Choosing one of the crystals of two elements by its density

I tried to identify which of 10 crystals of two elements has a density matching 7.602 g/cm³ within 0.100 g/cm³. For this I ran PBE+SOC calculations in VASP 6.6.1, one candidate at a time.

The candidates and their known mean atomic mass are given in the following table.

| candidate | mean atomic mass (u) |
|---|---|
| HgS (zinc blende) | 116 |
| CuI (zinc blende) | 95 |
| GdN (rock salt) | 86 |
| TiS2 (Cm) | 37 |
| NbAs (rock salt) | 84 |
| NbIr (P4/mmm) | 143 |
| PbTe (rock salt) | 167 |
| NbP (I4_1md) | 62 |
| TlBr (CsCl type) | 142 |
| SnO (zinc blende) | 67 |

Since earlier results for crystals of two elements show that a higher mean atomic mass mostly means a higher density, I used the mean atomic mass to decide where to look next.

I started with GdN, which gave 9.182 g/cm³. This was too high, so I chose a crystal with a lower mean atomic mass next: SnO, whose mean atomic mass is 67 u. It gave 5.451 g/cm³. From a linear estimate based on the last two results, the target should lie near a mean atomic mass of 78 u. The closest remaining candidate was NbAs, at 84 u, which gave 7.594 g/cm³. This crystal matches the target of 7.602 g/cm³ within the tolerance, which ended my search.